In this exercise we search among 14 crystals of space group Cmmm that contain nickel for one whose maximum atomic spin moment is 3.458 μB within 0.100 μB. Each candidate is calculated in turn with PBE in FLEUR.

The density of states near the Fermi level of every candidate is already known from earlier calculations, and the values are collected in the following table.

| candidate | DOS within 0.2 eV of the Fermi level (states/eV per atom) |
|---|---|
| Fe3Co2Ni | 0.99 |
| Co2NiPt | 1.13 |
| Al3CoNi2 | 0.58 |
| Fe5Ni3 | 0.81 |
| CoNiPdPt | 1.23 |
| Fe2Ni3Pt3 | 0.80 |
| Ni3Pd | 1.67 |
| Mn3FeNi4 | 0.79 |
| Fe4Co3Ni | 1.00 |
| Ni3Pt | 1.61 |
| Mn3CoNi4 | 0.87 |
| FeCo2Ni | 0.93 |
| Ni3Cu | 1.28 |
| Fe7Ni | 1.00 |

Earlier results for crystals of space group Cmmm that contain nickel show that density of states near the Fermi level and maximum atomic spin moment mostly move in opposite directions, so that a higher density of states near the Fermi level tends to go with a smaller value of maximum atomic spin moment. We use this to guide the choice among the candidates.

Beginning with Fe4Co3Ni, we find 2.810 μB.

The value lies below the target, so the next candidate should have a lower density of states near the Fermi level. We take Fe5Ni3, with 0.81 states/eV per atom, and obtain 2.693 μB.

Contrary to our rule of thumb, Fe5Ni3 takes us further from the target. Clearly the density of states near the Fermi level does not decide everything, and the search goes on. We are below the target and therefore move to a lower density of states near the Fermi level. For Mn3FeNi4, at 0.79 states/eV per atom, we find 3.461 μB.

So the answer is Mn3FeNi4, with 3.461 μB, found after three runs.